This search looks among 12 crystals that contain nitrogen for one with a mean nearest-neighbour distance of 1.799 Å, within 0.020 Å. Candidates are calculated one by one with PBEsol in VASP.

The following table lists the candidates with their mean atomic mass, known beforehand.

| candidate | structure | mean atomic mass (u) |
|---|---|---|
| HfAlN | Pmn2_1 | 73.16 |
| CaMg2BiN | P4/mmm | 62.34 |
| Sc3InB2N6 | C2 | 29.61 |
| Sr2TiN2Cl2 | I4/mmm | 46.00 |
| CrMoN2 | Cm | 43.99 |
| Hf2SN2 | P6_3/mmc | 83.41 |
| HfSi2N4 | I-42d | 41.53 |
| TaNbW2C2N2 | Pm | 86.70 |
| Ba3Sr3Co2N6 | P-6 | 62.63 |
| NbN | I4_1md | 53.46 |
| TaWCN | P3m1 | 97.70 |
| HfSi2N4 | Cc | 41.53 |

Among crystals that contain nitrogen, a higher mean atomic mass mostly goes with a larger mean nearest-neighbour distance. This follows from earlier results and guides the search.

CaMg2BiN is the first candidate. It gives 2.436 Å.

Too high. A crystal with a lower mean atomic mass is next. HfSi2N4 (I-42d) has 41.53 u and gives 1.786 Å.

This matches the target of 1.799 Å. The search stops with this crystal.